Target: a mean nearest-neighbour distance of 2.774 Å for CdTe (zinc blende), within 0.004 Å. Setting to vary: pressure. Each value is calculated with PBE in GPAW. The available settings are 0, 1, 2 and 4 GPa. No other values can be run.

First run: 2 GPa. Result: 2.810 Å.

We try 4 GPa next, because the value is too high and pressure usually brings the atoms closer together. The run gives 2.773 Å.

This is within the tolerance. The search ends after two runs.